## Control of density in SrMnSi2 (I4/mmm) by pressure

The aim is to find the pressure that brings the density of SrMnSi2 (I4/mmm) to 4.11 g/cm³ with a tolerance of 0.02 g/cm³. Calculations are carried out at the MACE-MPA-0 level in MACE 0.3.16. Runs are available exclusively at 0, 2, 4 and 8 GPa, and no intermediate settings were examined.

At 0 GPa, the first run returns 3.97 g/cm³. The present value is too low. Because pressure raises the density, the appropriate next setting is 2 GPa, and this yields 4.10 g/cm³. This value meets the target within the tolerance, and no further calculations are required.